The task: find the pressure at which MgZn2O3 (P-3m1) has a lattice parameter a of 3.0274 Å, give or take 0.0030 Å. Each trial is a PBE calculation run in the unnamed code. For this exercise, a calculation can be done at 0, 3, 6, 9 and 12 GPa, but not in between or beyond these values.

The first run, at 0 GPa, gives 3.0478 Å.

The value so far is too high. Since pressure usually shortens the lattice parameters, the next setting should be 3 GPa. It gives 3.0295 Å. That is close enough to the target of 3.0274 Å, and we can stop.